We determine, with PET-OMAD-S in UPET 0.3.1, the biaxial strain in the (010) plane at which Lu2CoRu5B4 (Cmmm) attains a volume per atom of 12.552 Å³ to within 0.020 Å³. The accessible settings are restricted to -1, 0, +1 and +2 %.

Starting at 0 % gives 12.301 Å³.

The result so far is too low. Given that stretching a crystal usually gives it more volume, +1 % is run next and yields 12.420 Å³.

A straight line through the last two runs reaches the target at about +2.1 %. The nearest available setting, +2 %, gives 12.546 Å³.

This satisfies the tolerance, and the search is complete after three runs.

The following table collects all runs above, in order of execution.

| strain (%) | volume per atom (Å³) |
|---|---|
| 0 | 12.301 |
| 1 | 12.420 |
| 2 | 12.546 |